## Matching a target band gap within crystals that contain aluminium

The question is which of 17 crystals that contain aluminium has a band gap of 1.2 eV, within 0.2 eV. The band gap is calculated with PBE in Quantum ESPRESSO, one candidate at a time.

For each candidate, the formation energy was calculated earlier. The table below collects these values.

\begin{tabular}{lrr}
\hline
candidate & structure & formation energy (eV/atom) \\
\hline
Sc2Al2InN5 & R-3m & -1.096 \\
AlGa2N3 & I-4m2 & -0.755 \\
BeAl2O4 & Pnma & -2.928 \\
Al3SbAsP3 & Pmm2 & -0.251 \\
AlGa3Sb2P2 & I2\_12\_12\_1 & -0.249 \\
Al2GaInN4 & P1 & -0.745 \\
AlGaIn2N4 & Pmm2 & -0.180 \\
AlGa5SbN5 & Cm & -0.262 \\
Nb3AlN4 & P-6m2 & -1.010 \\
Al2Ga2Sb3As & C2 & -0.214 \\
YSc2AlO6 & R3 & -3.343 \\
AlBiO4 & P3\_121 & -1.480 \\
YAl2Ga4AsN8 & I-4m2 & -0.484 \\
KAlSiO4 & P6\_3 & -2.776 \\
AlGaSnO5 & P2/m & -2.086 \\
Al5Ga2As5P2 & R3m & -0.480 \\
MnAlNi6 & P4/mmm & -0.284 \\
\hline
\end{tabular}

Among crystals that contain aluminium, a higher formation energy mostly goes with a smaller band gap. Earlier results show this. The search uses it as a guide. The search starts with AlGaSnO5. The calculated band gap is 2.1 eV. The value lies above the target. So the next candidate should have a higher formation energy. AlBiO4 is chosen, at −1.480 eV/atom. Its result is 1.2 eV. This crystal matches the target of 1.2 eV. The search is complete after two runs.